For Al2AsP (R3m), the question was at which biaxial strain in the (0001) plane its in-plane stress would equal -2.04 GPa, to within 0.40 GPa. Runs with PBE in Quantum ESPRESSO 7.5 were made to answer it. The calculations were restricted to the settings -2.4, -1.2, +1.2 and +2.4 %, and no other values were accessible.

The first value obtained, at +1.2 %, was 1.93 GPa. The value so far was too high. Since more stretching needs more tensile stress, the next run used -1.2 %, which gave -2.09 GPa. The search was therefore finished, having reached -2.04 GPa within the tolerance.